In this exercise, the maximum zone-centre phonon frequency without LO shift of 8 crystals of space group Cmm2 is calculated one candidate at a time, using PBEsol in Quantum ESPRESSO 7.5, until one comes within 20.0 cm⁻¹ of 1025.3 cm⁻¹. Earlier calculations have already provided the mean nearest-neighbour distance for all the candidates, which are listed here.

| candidate | mean nearest-neighbour distance (Å) |
|---|---|
| AlGa3P2N2 | 2.07 |
| ZnCd3Se2S2 | 2.44 |
| WMoO6 | 1.78 |
| TaNbMo2 | 2.70 |
| Hf2TiSiO8 | 1.89 |
| TaWMo2 | 2.71 |
| MgCd3Se2S2 | 2.52 |
| TiTaMo2 | 2.68 |

For crystals of space group Cmm2, previous calculations suggest that as the mean nearest-neighbour distance rises, the maximum zone-centre phonon frequency without LO shift tends to fall. We choose the next candidate on that basis.

The search begins with TaNbMo2, for which the result is 246.3 cm⁻¹.

To bring the value up, we pick a crystal with a smaller mean nearest-neighbour distance: WMoO6, at 1.78 Å. This gives 1022.3 cm⁻¹.

That is within the tolerance, so the search ends here after two runs.